Search across crystals of space group Cmc2_1 for a given band gap

The aim is to find, among 12 crystals of space group Cmc2_1, one with a band gap of 2.545 eV within 0.100 eV. Candidates are calculated one by one using PBE in GPAW 26.7.0. Earlier calculations give the following values of formation energy for the candidates.

| candidate | formation energy (eV/atom) |
|---|---|
| Zn3SO2 | -1.18 |
| TaBiO4 | -2.20 |
| ScTaO4 | -3.05 |
| CuAu2Sn3 | -0.14 |
| Al3AsP2 | -0.58 |
| Hf3N2O3 | -2.60 |
| CdPb2As2 | -0.03 |
| RuMoN2 | 0.09 |
| Co3Ir | 0.01 |
| Zr3N2O3 | -2.60 |
| ZrGeTe4 | -0.53 |
| HfGeTe4 | -0.47 |

In earlier results for crystals of space group Cmc2_1, crystals whose formation energy is higher mostly have a band gap that is smaller. This trend steers the search.

The first candidate is HfGeTe4, with a calculated band gap of 0.431 eV. The last result is short of the target, so the search moves to TaBiO4, which has a lower formation energy (-2.20 eV/atom). It returns 2.502 eV. The value is close enough to 2.545 eV, so this is the crystal required.